### Choice of share of Ge replaced by Si to reach a specified mean nearest-neighbour distance for Ti2TaPd3Ge3 (Amm2)

For Ti2TaPd3Ge3 (Amm2), the share of Ge replaced by Si is sought at which the mean nearest-neighbour distance equals 2.5176 Å within 0.0010 Å. The search uses r2SCAN as implemented in VASP 6.6.1. The available runs are restricted to 0, 33.3, 66.7 and 100 %.

A first calculation at 66.7 % returns 2.5137 Å. The value is too low. With only one point there is no indication of direction, so a second run follows at 0 %, giving 2.5519 Å.

With the results at 0 % and 66.7 % on either side of the target, 33.3 % is chosen as a point in between, giving 2.5171 Å. That lies within tolerance of the target of 2.5176 Å, and the search stops after three runs.